## Adjusting the pressure to reach a set lattice parameter a in AlGa3B2N6 (Cm)

At which pressure does the lattice parameter a of AlGa3B2N6 (Cm) come to 10.9614 Å, within 0.0070 Å? This was determined from PBEsol calculations performed in VASP. Runs are available at 0, 2.5, 5 and 10 GPa and at no other settings.

At 2.5 GPa, the initial run gave a value of 11.0586 Å.

It is known that pressure usually shortens the lattice parameters. With the current value too high, the search moved to 5 GPa, where the result was 11.0244 Å.

A linear estimate based on the last two runs places the target near 9.6 GPa. We therefore calculated at 10 GPa, the closest available setting, and obtained 10.9612 Å.

With this value inside the tolerance, the search was concluded.